For Ni4SiGe3 (Pm), the biaxial strain in the (010) plane giving a volume per atom of 12.95 Å³ within 0.01 Å³ is located by calculations with PBEsol in GPAW 26.7.0. Runs can be performed at -1.5, 0, +1.5 and +3 %, and at no other setting.

The search starts at 0 %, with a result of 12.81 Å³.

It is known that stretching a crystal usually gives it more volume. As the value was too low, the search moved to +1.5 %, and the result was 12.95 Å³. This lies within the tolerance of the target value, and the search ends here.